## Biaxial strain in the (100) plane as a control parameter for the minimum direct gap of Sn2SeS3 (Cm)

The biaxial strain in the (100) plane at which the minimum direct gap of Sn2SeS3 (Cm) reaches 0.84 eV, within 0.01 eV, was determined from PBE+D3(BJ) calculations performed with GPAW. The available settings are restricted to -1.2, 0, +1.2 and +2.4 %.

At −1.2 %, a value of 0.71 eV was obtained.

The first run was performed at an end of the range of settings and fell short of the target. The remaining candidates therefore lay on one side only, and the calculation was repeated with +1.2 %, giving 0.83 eV. This result agrees with the target within the tolerance, so that no further runs were required.